Which of 11 crystals that contain indium comes to a volume per atom of 55.63 Å³, within 0.90 Å³, is found by calculating the candidates one after another with PBEsol in the unnamed plane-wave code.

To guide the choice, the table below gives the mean atomic mass of each candidate, which is known in advance.

```
candidate    structure  mean atomic mass (u)
Ti2InB2          P-6m2                 46.43
InSb       zinc blende                118.29
InPd         CsCl type                110.62
Ga3InC           Pm-3m                 67.20
K4InP2            R-3m                 47.59
In3Bi        ReO3 type                138.36
Al3InN4             P1                 31.47
Cs2NaInH6        Fm-3m                 40.97
InSb3            Fm-3m                120.03
Ga3InAs4         P-43m                 77.96
Ti2InC        P6_3/mmc                 55.64
```

Among crystals that contain indium, a higher mean atomic mass has mostly gone together with a larger volume per atom in earlier results, and the search makes use of this.

The calculation for InSb, the first candidate, gives 34.63 Å³. The last result lies below the target, which calls for a higher mean atomic mass. The candidate In3Bi, at 138.36 u, yields 55.43 Å³. The target of 55.63 Å³ has now been reached closely enough, and this crystal ends the search after two runs.